Pressure and the volume per atom of TiS2 (R-3m)

Question: at which pressure does the volume per atom of TiS2 (R-3m) reach 19.511 Å³, within 0.090 Å³? Answered by calculations with rev-vdW-DF2 in VASP 6.6.1. Runs can be made only at 0, 1, 2, 3 and 4 GPa.

At 0 GPa, the first run gives 20.531 Å³. Result so far: too high. Known relation: pressure lowers the volume per atom. Next setting accordingly: 2 GPa. Value: 19.460 Å³. That meets the target of 19.511 Å³ within the tolerance, so no further run is needed. Exact value 19.511 Å³: at about 1.90 GPa, by interpolation between runs.